# Search over pressure for a target lattice parameter a of Cu2WSe2S2 (Fmm2)

Target: lattice parameter a of Cu2WSe2S2 (Fmm2) equal to 7.5213 Å, within 0.0060 Å. The pressure needed is found from MACE-MPA-0+D3(BJ) calculations in MACE. Calculations can be carried out at 0, 2, 4 and 6 GPa and at no other settings.

Starting at 0 GPa, a value of 7.5995 Å is found. The value so far is too high. Since pressure usually shortens the lattice parameters, the next setting was taken on the side this indicates: 2 GPa, which gave 7.5496 Å. The linear estimate is about 3.1 GPa. Nearest setting: 4 GPa. Result: 7.5187 Å. The result lies within the tolerance of the target, so the search was ended after three runs.